The biaxial strain in the (001) plane that gives Cu3Pd (Cu3Au type) a chosen volume per atom

At which biaxial strain in the (001) plane does the volume per atom of Cu3Pd (Cu3Au type) reach 12.13 Å³? A deviation of 0.01 Å³ is allowed. The runs use PBEsol in the unnamed plane-wave code. The settings at which a calculation may be performed are restricted to -0.8, 0, +0.8 and +1.6 %.

Start at 0 %. The result is 12.19 Å³.

So far the result was too high. It is known that stretching a crystal usually gives it more volume. That pointed to −0.8 % as the next setting. The run gave 12.13 Å³.

The value is close enough to the target. No further runs are needed.